# CdO (rock salt) and strain along [001] under uniaxial stress: a step-by-step search for a wanted density of states near the Fermi level

The task is to find the strain along [001] under uniaxial stress at which CdO (rock salt) has a density of states near the Fermi level of 0.12 states/eV per atom, give or take 0.01 states/eV per atom. We use LDA in SIESTA 5.4.2 and try one setting after another. Only -4.5, -3, -1.5 and 0 % are available as settings for the runs, and any answer must be chosen from among them.

The first run is made at 0 % and gives a value of 0.22 states/eV per atom.
Since the first run sat at the edge of the available settings and its value was too high, all remaining candidates lie on one side. Of these, −3 % comes next, and it gives 0.14 states/eV per atom.
The value moved toward the target without reaching it, so we take a further step to −4.5 %. The result is 0.12 states/eV per atom.
This is close enough to 0.12 states/eV per atom to count as a match, so no further runs are needed. In total we made three runs.